The question here is at which biaxial strain in the (0001) plane the volume per atom of Cd4SeS3 (P3m1) reaches 26.706 Å³, within 0.020 Å³. Calculations with PBE in VASP are used to answer it. Only the settings -1.5, -1, -0.5 and 0 % can be used for the calculations.

Starting at 0 %, the calculation gives 27.005 Å³. The value so far is too high. Since stretching a crystal usually gives it more volume, the next run moves to -1 %, which gives 26.696 Å³. With this result inside the tolerance, the search for 26.706 Å³ is complete after two runs. If one interpolates between the runs, the 26.706 Å³ mark would be hit at roughly -0.968 %.